# Search for a target maximum zone-centre phonon frequency without LO shift among crystals that contain phosphorus

The maximum zone-centre phonon frequency without LO shift of 13 crystals that contain phosphorus is calculated one candidate at a time, with LDA in CP2K 2026.2, until one comes within 20 cm⁻¹ of 337 cm⁻¹. Values of volume per atom from earlier calculations are available for all candidates and are given below.

```json
[
  {"candidate": "Al2AsP", "structure": "Pmn2_1", "volume per atom (Å³)": 21.124},
  {"candidate": "Ti2As3P2Cl3", "structure": "Cm", "volume per atom (Å³)": 19.755},
  {"candidate": "Ga2AsP", "structure": "R3m", "volume per atom (Å³)": 20.933},
  {"candidate": "AlGa3P4", "structure": "P-4m2", "volume per atom (Å³)": 19.789},
  {"candidate": "YInP2", "structure": "P4/mmm", "volume per atom (Å³)": 21.169},
  {"candidate": "Al2PN", "structure": "P-6m2", "volume per atom (Å³)": 15.834},
  {"candidate": "AlInAsP", "structure": "R3m", "volume per atom (Å³)": 23.565},
  {"candidate": "Al4As3P", "structure": "R3m", "volume per atom (Å³)": 21.723},
  {"candidate": "BP", "structure": "wurtzite", "volume per atom (Å³)": 11.321},
  {"candidate": "Al2CuPSe2", "structure": "I-4m2", "volume per atom (Å³)": 20.571},
  {"candidate": "Al2PN", "structure": "P-4m2", "volume per atom (Å³)": 14.324},
  {"candidate": "In3SbAsP", "structure": "P3m1", "volume per atom (Å³)": 28.653},
  {"candidate": "Cd2Sn2AsP3", "structure": "C2", "volume per atom (Å³)": 25.019}
]
```

Previous results for crystals that contain phosphorus show volume per atom and maximum zone-centre phonon frequency without LO shift varying in opposite directions in most cases, those with a larger volume per atom having a lower maximum zone-centre phonon frequency without LO shift. This was used to direct the search. The first calculation, for Ga2AsP, yields a maximum zone-centre phonon frequency without LO shift of 361 cm⁻¹. This result is too high, so a crystal with a larger volume per atom is taken next: Al4As3P, with 21.723 Å³. It gives 440 cm⁻¹. The calculation for Al4As3P moved the result away from the target, in contradiction to the rule of thumb. The volume per atom alone does not decide the outcome, and further candidates are calculated. Since the result is too high, Cd2Sn2AsP3 is chosen next for its larger volume per atom of 25.019 Å³. Its calculated value is 338 cm⁻¹. Its value lies within the tolerance, and it is thus the crystal sought.